The task is to find, among 10 crystals of space group Cm that contain tellurium, a crystal whose band gap is 1.02 eV within 0.06 eV. Each candidate is calculated in turn with PBE, using GPAW 26.7.0 with local orbitals.

The mean atomic mass of each candidate is already known and is given in the table below.

| candidate | mean atomic mass (u) |
|---|---|
| Hg2Pb2Te3Se | 160 |
| Mg2Hg3Te4S | 119 |
| Mg2Hg2Te3Se | 114 |
| Mg5Te3Se2 | 66 |
| Cd5Hg3Te8 | 137 |
| Mg2Cd3TeSe4 | 83 |
| Cd2Hg2Te3Se | 136 |
| Ge2Bi2Te4S | 123 |
| Mg2Zn3Te4S | 79 |
| Cd5Pb3Te8 | 138 |

Previous results for crystals of space group Cm that contain tellurium suggest that a higher mean atomic mass generally accompanies a smaller band gap. The choice of candidate is guided by this.

1. The search opens with Mg2Hg2Te3Se, which gives 0.24 eV.
2. That is too low, so we turn to a crystal with a lower mean atomic mass: Mg2Zn3Te4S, whose mean atomic mass is 79 u. It gives 1.46 eV.
3. Drawing a straight line through the two most recent results, we expect the target near a mean atomic mass of 92 u. The closest remaining candidate is Mg2Cd3TeSe4, at 83 u, which yields 1.03 eV.

With this result we have found the crystal sought, and the search ends.